The question addressed here is what strain along [0001] under uniaxial stress gives NiSb (NiAs type) a transverse strain of -0.5 %, within 0.1 %. It is answered by a sequence of SevenNet-l3i5 calculations in SevenNet. Calculations are available only at the following settings: -3, -1.5, +1.5 and +3 %.

The first run, at -1.5 %, gives 0.5 %. So far the result is too high. It is known that a crystal that is stretched in one direction usually shrinks across it. The search therefore moves to +3 %, which yields -0.9 %. A linear estimate based on the last two results places the target near +1.7 %. The closest setting that can be used is +1.5 %, and it yields -0.5 %. This value meets the target of -0.5 % within the tolerance, which concludes the search.